We determine the strain along [110] under uniaxial stress for which the volume per atom of K4NiPtH4 (P4/mmm) equals 18.955 Å³ within 0.020 Å³, and we do so by running PBEsol calculations in GPAW 26.7.0. The calculations are possible at -3, -2, -1 and 0 % and at no other setting.

We begin with a run at 0 %, which gives 19.328 Å³. So far the result is too high. We know that stretching a crystal usually gives it more volume. This points to -1 %, which yields 19.199 Å³. Drawing a straight line through the last two results, we place the target at about -2.9 %. At -3 %, the nearest setting we can use, the result is 18.943 Å³. This meets the target of 18.955 Å³ within the tolerance, and the search finishes after three runs.